TiO2 (I4_1/amd): finding the biaxial strain in the (001) plane that gives the wanted strain normal to the plane

Goal: a strain normal to the plane of −1.58 % for TiO2 (I4_1/amd), within 0.30 %, by adjusting the biaxial strain in the (001) plane. Calculations: PBE, SIESTA 5.4.2. I have -2, -1, +1 and +2 % to choose from when setting up runs, and nothing in between.

Starting at −2 %, I get 3.33 %.

The result so far is too high. Since a crystal that is stretched in a plane usually gets thinner across it, I moved to +1 %, which gives −1.57 %. This meets the target of −1.58 % within the tolerance, and I stopped after two runs.